Calculations with PBE0@PBE in GPAW 26.7.0 were used to find the biaxial strain in the (010) plane that brings the minimum direct gap of Al2InN3 (Cm) to 3.16 eV within 0.03 eV. The calculations used crystal structures that had been relaxed with PBEsol. Calculations are available only at 0, +1, +2 and +3 %.

The initial calculation at 0 % yields 3.47 eV.
A value that is too high at the very end of the range leaves only the settings on one side to be tried, and the search accordingly moved to +2 %, where the result was 3.14 eV.
This meets the target within the tolerance, so the search terminates.